Here I look among 8 crystals that contain boron for one with a density of states near the Fermi level of 0.496 states/eV per atom within 0.010 states/eV per atom, calculating each candidate in turn with PBE in VASP. Before these calculations, I relaxed the crystal structures with LDA.

For every candidate the mean atomic mass is known beforehand:

| candidate | mean atomic mass (u) |
|---|---|
| FeNiB2 (Amm2) | 34.0 |
| Mn2FeCoB4 (Pm) | 33.5 |
| FeCoPt2B4 (Pm) | 68.5 |
| FeCoPd2B4 (Pm) | 46.4 |
| TiB (Pnma) | 29.3 |
| FeCoNi2B4 (Pm) | 34.4 |
| ZrB2 (P6/mmm) | 37.6 |
| NiMo2B2 (Immm) | 54.4 |

Earlier results for crystals that contain boron show that those with a higher mean atomic mass mostly have a lower density of states near the Fermi level. I use this to choose the next candidate. I start with FeNiB2, whose density of states near the Fermi level comes out as 0.449 states/eV per atom. Too low. I move to a lower mean atomic mass and choose TiB (29.3 u), which gives 0.491 states/eV per atom. The result is within the tolerance, so this is the crystal I wanted.